## Biaxial strain in the (0001) plane as a means of fixing the mean nearest-neighbour distance of CrC (WC type)

Target: a mean nearest-neighbour distance of 2.011 Å ± 0.001 Å for CrC (WC type). Parameter varied: biaxial strain in the (0001) plane. Method: PBEsol, VASP. The protocol allows calculations at -3, -2, -1 and 0 % and at no intermediate or further settings.

An initial run at 0 % returns 2.018 Å.

The current result is too high. It is known that stretching a crystal usually moves its atoms apart, so the search moves to -1 %, where the value is 2.011 Å. With this result inside the tolerance, the search is concluded.